The task is to find the biaxial strain in the (0001) plane at which the mean nearest-neighbour distance of Mo3SnS8 (P-6m2) reaches 2.4540 Å, to within 0.0006 Å. Calculations with rev-vdW-DF2 in VASP are used to answer it. The settings that can be calculated are -0.5, 0, +0.5 and +1 %. Values in between cannot be run.

A first calculation at 0 % yields 2.4579 Å.
With the current result too high, the search moves to −0.5 %, because stretching a crystal usually moves its atoms apart. The new value is 2.4541 Å.
The result is within tolerance of the target of 2.4540 Å, and the search closes here.